Calculations with LDA in Quantum ESPRESSO 7.5 search 14 crystals that contain mercury for a Fermi velocity of 3.8 ×10⁵ m/s, within 0.3 ×10⁵ m/s. One candidate is calculated at a time. The mean nearest-neighbour distance of every candidate is known from earlier calculations. It is listed in the following table.

| candidate | structure | mean nearest-neighbour distance (Å) |
|---|---|---|
| LaHg2 | P6/mmm | 3.019 |
| YHg | CsCl type | 3.139 |
| Hg2Pb | P6/mmm | 3.036 |
| HgTe | rock salt | 2.974 |
| NiHg | CsCl type | 2.648 |
| MgHgSb | half-Heusler | 2.915 |
| ZrHg3 | Cu3Au type | 3.055 |
| HgPd | P4/mmm | 2.808 |
| HgTe | NiAs type | 2.995 |
| AuHg | NiAs type | 2.754 |
| Ag3Hg | Cu3Au type | 2.879 |
| BaHg | CsCl type | 3.486 |
| CuHg3 | Fm-3m | 2.880 |
| CuHg3 | Cu3Au type | 2.958 |

Earlier results for crystals that contain mercury suggest a rule. A larger mean nearest-neighbour distance mostly comes with a lower Fermi velocity. Candidates were chosen with this in mind. HgPd is calculated first. Its Fermi velocity comes out as 9.9 ×10⁵ m/s. The result is too high. The next crystal, YHg, has a larger mean nearest-neighbour distance of 3.139 Å. It yields 3.1 ×10⁵ m/s. From the last two results, a linear estimate gives a mean nearest-neighbour distance of about 3.105 Å. The next candidate is ZrHg3, with 3.055 Å. It gives 4.0 ×10⁵ m/s. With 4.0 ×10⁵ m/s, ZrHg3 meets the target. The search ends here.